Which of 12 crystals of space group I4_1md has a maximum zone-centre phonon frequency without LO shift of 703 cm⁻¹, within 20 cm⁻¹? Calculations with r2SCAN in the unnamed plane-wave code, one candidate at a time, can find out. As a starting point, here is the volume per atom of each candidate from earlier calculations.

```
candidate,volume per atom (Å³)
Ga2Se3,28.159
ZrNbCN,11.763
TiSnO4,11.269
GeSnO4,10.713
HfTiO4,11.479
TiWN,11.889
TiMoC,12.901
TiMoN,11.967
LaIrP,20.651
Al2Se3,27.857
In2Se3,34.426
In2S3,30.807
```

Among crystals of space group I4_1md, a larger volume per atom has mostly gone together with a lower maximum zone-centre phonon frequency without LO shift in earlier results, and that pattern guides the search. Starting with Al2Se3, the calculation gives 461 cm⁻¹. Below the target, then. Next in line is TiMoC, chosen for its smaller volume per atom of 12.901 Å³, and it gives 697 cm⁻¹. That matches the target of 703 cm⁻¹, so this crystal is the one sought.